Identification of a crystal of prescribed maximum zone-centre phonon frequency without LO shift among crystals of space group Pmm2 that contain selenium

The question is which of 10 crystals of space group Pmm2 that contain selenium has a maximum zone-centre phonon frequency without LO shift of 204 cm⁻¹, within 10 cm⁻¹. Candidates were calculated one after another with PBEsol using Quantum ESPRESSO.

The candidates are listed below together with their bulk modulus, as determined in earlier calculations.

```
candidate  bulk modulus (GPa)
ZnHgTeSe                51.45
BeCdSeS                 69.56
CdHgTeSe                46.23
Zn4Te3Se                54.13
MgMnTeSe                45.56
MgZn5Se6                62.67
Zn4TeSeS2               67.26
BeCdTeSe                56.01
ZnCdTeSe                51.60
Zn4TeSe2S               64.01
```

Earlier results for crystals of space group Pmm2 that contain selenium show that those with a higher bulk modulus mostly have a higher maximum zone-centre phonon frequency without LO shift. This relation was used to guide the choice of candidates. First, CdHgTeSe was calculated, yielding a maximum zone-centre phonon frequency without LO shift of 170 cm⁻¹. A crystal with a higher bulk modulus was needed after this low value, and ZnHgTeSe, at 51.45 GPa, was calculated, giving 188 cm⁻¹. By a linear estimate from the two latest results, the target corresponds to a bulk modulus of about 56.09 GPa. The closest remaining candidate, BeCdTeSe at 56.01 GPa, yielded 466 cm⁻¹. A straight line through the last two results places the target at a bulk modulus of about 51.71 GPa. Of the remaining candidates, ZnCdTeSe comes nearest (51.60 GPa), and it gave 187 cm⁻¹. The two most recent results, joined by a straight line, point to a bulk modulus of roughly 51.87 GPa. Zn4Te3Se, with 54.13 GPa, is the nearest remaining candidate, and its calculation gave 207 cm⁻¹. With this, the sought crystal was found after five runs in total.